### Selecting from crystals of three elements by longitudinal speed of sound

We look for a crystal with a longitudinal speed of sound of 6.54 km/s within 0.20 km/s among 10 crystals of three elements. Each candidate gets its own SevenNet-l3i5 calculation in SevenNet. The table below lists the mean nearest-neighbour distance for each candidate, taken from earlier calculations.

```
candidate	mean nearest-neighbour distance (Å)
Si6Ge5Sn (P31m)	2.44
HfMoN2 (P-3m1)	2.25
TlCu3O2 (R-3m)	1.97
ThAsTe (P4/nmm)	3.12
NaBO2 (P2_1/c)	1.60
Al5GaN6 (P31m)	1.91
Ni2PI (Pmn2_1)	2.32
Co2NiPt12 (I4/m)	2.72
ZrNbC (P3m1)	2.24
Ga3AlN4 (Pm)	1.93
```

We let earlier results guide the choice: for crystals of three elements, the longitudinal speed of sound is mostly lower where the mean nearest-neighbour distance is larger.

Al5GaN6 comes first. Its longitudinal speed of sound is 9.59 km/s. Since the value is too high, we choose Si6Ge5Sn, with a larger mean nearest-neighbour distance of 2.44 Å, and obtain 5.21 km/s. A straight line through the last two results places the target at a mean nearest-neighbour distance of about 2.28 Å. Among the remaining candidates, HfMoN2 comes nearest, with 2.25 Å, and gives 6.55 km/s. That matches the target 6.54 km/s within the tolerance, and the search stops at this crystal after three runs.